The question here is at which biaxial strain in the (001) plane the volume per atom of In5As4P (I-4m2) reaches 29.39 Å³, within 0.06 Å³. We'll answer it with PBE calculations in Quantum ESPRESSO. We can only run it at 0, +1.5, +3 and +4.5 %, so those are the settings to pick from.

At 0 %, the result is 28.97 Å³.

We know that stretching a crystal usually gives it more volume. With the current value too low, the sensible next step is +1.5 %, and that gives 29.36 Å³. This is close enough to 29.39 Å³, within the tolerance, so the search is done after two runs.